For PbGeO3 (Cm), we search for the strain along [100] under uniaxial stress that gives a volume per atom of 15.45 Å³ within 0.03 Å³, using PET-OMAD-S in UPET 0.3.1. For this question, the data set offers runs at -2, -1, 0, +1 and +2 % and nowhere else.

We start at 0 % and obtain 15.21 Å³.

So far the result is too low. Because stretching a crystal usually gives it more volume, the next run uses +2 % and obtains 15.46 Å³. This lies within the tolerance, so the search stops.